For MoSi2 (I4/mmm), which strain along [001] under uniaxial stress gives a uniaxial stress of -5.292 GPa? Within 1.000 GPa is close enough. Calculations with PBE in VASP will tell. The available settings are -2.4, -1.2, +1.2 and +2.4 %. No others can be run.

A first calculation at +1.2 % gives 5.244 GPa.

The result so far is too high. Physics gives a guide here: more stretching needs more tensile stress. Following it, we choose -1.2 % and obtain -5.795 GPa.

The target is met, so the search finishes.

For a more precise answer, interpolate between the runs. Exactly -5.292 GPa corresponds to about -1.09 %.